**Which strain along [1-100] under uniaxial stress gives Ti8Al4CN3 (P-3m1) the wanted volume per atom**

The volume per atom of Ti8Al4CN3 (P-3m1) is to be brought to 13.29 Å³ (tolerance 0.01 Å³) by varying the strain along [1-100] under uniaxial stress. Each run uses r2SCAN in VASP 6.6.1. Runs can be set up at -3, -2, -1 and 0 %. Intermediate settings are not possible.

Starting at -3 %, the result is 13.04 Å³. With the value too low, -2 % is taken next, since stretching a crystal usually gives it more volume. Obtained: 13.13 Å³. Straight-line estimate: -0.2 %. Next run at the nearest available setting, 0 %. Result 13.29 Å³. That meets the target 13.29 Å³ within tolerance. Search stopped after three runs.

All runs described above are listed below in the order they were made.

```
strain (%)  volume per atom (Å³)
-3                         13.04
-2                         13.13
0                          13.29
```